# Identifying which of the crystals of space group P3m1 that contain rhodium meets a set elastic constant C12

Calculations with PET-OMat-S in UPET were run on one candidate at a time to find which of 14 crystals of space group P3m1 that contain rhodium had an elastic constant C12 of 128.35 GPa, within 4.00 GPa. The following values of formation energy, one per candidate, came from earlier calculations.

| candidate | formation energy (eV/atom) |
|---|---|
| Ni2RhRu | 0.101 |
| CuRhSbAs | -0.182 |
| Al2NiRh | -0.272 |
| Al6Pt3Rh | -0.963 |
| FeRhBiAs | 0.027 |
| Co2AgRh | 0.190 |
| Fe3Ni2Rh | 0.007 |
| Co2NiRh | 0.042 |
| Al3CoRh4 | -0.469 |
| AgRhIr2 | 0.148 |
| CoRhBiAs | -0.070 |
| MnRhBiAs | -0.092 |
| AlRh | -0.391 |
| NiRhRu2 | 0.046 |

For crystals of space group P3m1 that contain rhodium, earlier results indicated that elastic constant C12 mostly rose with formation energy, with a higher formation energy giving a higher elastic constant C12. Candidates were chosen accordingly.

Starting with FeRhBiAs, the result was 43.86 GPa.

Being too low, the value called for a crystal with a higher formation energy. Co2AgRh, at 0.190 eV/atom, was chosen and gave 126.51 GPa.

With a result within the tolerance around the target of 128.35 GPa, this crystal was taken as the match after two runs.